**Setting the strain normal to the plane of MgHfSi2O7 (C2): a search over biaxial strain in the (010) plane**

MgHfSi2O7 (C2): the biaxial strain in the (010) plane is sought at which the strain normal to the plane equals 1.029 % within 0.200 %. Runs use PET-MAD-S 1.6 in UPET 0.3.1. The available settings are limited to -2.4, -1.2, +1.2 and +2.4 %.

At −2.4 % the result is 2.312 %.

The last result was too high. Given that a crystal that is stretched in a plane usually gets thinner across it, +1.2 % is chosen next. It yields −1.069 %.

The last two runs, joined by a straight line, put the target near −1.0 %. The run at −1.2 %, the closest setting available, gives 1.119 %.

The target is 1.029 %, and this result is within tolerance. The search ends after three runs.